Among 13 crystals with the Heusler structure, we look for one whose Debye temperature comes to 330.76 K, with a tolerance of 10.00 K. We compute the Debye temperature candidate by candidate, using PBEsol in VASP. Each candidate's mean nearest-neighbour distance is known from earlier calculations. The values are as follows.

<table>
<tr><th>candidate</th><th>mean nearest-neighbour distance (Å)</th></tr>
<tr><td>AlRu2Mo</td><td>2.6221</td></tr>
<tr><td>ScInPd2</td><td>2.8091</td></tr>
<tr><td>TaAlNi2</td><td>2.5633</td></tr>
<tr><td>V2RuW</td><td>2.6062</td></tr>
<tr><td>AlGaRu2</td><td>2.5832</td></tr>
<tr><td>ZrInCu2</td><td>2.7480</td></tr>
<tr><td>HfVMn2</td><td>2.5796</td></tr>
<tr><td>ZrZnCu2</td><td>2.6538</td></tr>
<tr><td>Al2NiCu</td><td>2.5150</td></tr>
<tr><td>CaCdAu2</td><td>2.9779</td></tr>
<tr><td>NaLi2As</td><td>2.7635</td></tr>
<tr><td>MgNi2Ge</td><td>2.5265</td></tr>
<tr><td>BaMg2Tl</td><td>3.3037</td></tr>
</table>

Among crystals with the Heusler structure, a larger mean nearest-neighbour distance mostly goes with a lower Debye temperature, according to earlier results. This guides which candidate I pick next.

The first candidate is V2RuW, and its Debye temperature is 455.01 K. With the result above the target, we turn to a larger mean nearest-neighbour distance. The candidate ScInPd2 has a mean nearest-neighbour distance of 2.8091 Å and gives 280.95 K. We fit a straight line to the last two results and obtain a mean nearest-neighbour distance of about 2.7510 Å for the target. The closest remaining candidate, ZrInCu2 with 2.7480 Å, gives 335.74 K. This matches 330.76 K within the tolerance, so the search ends here after three runs.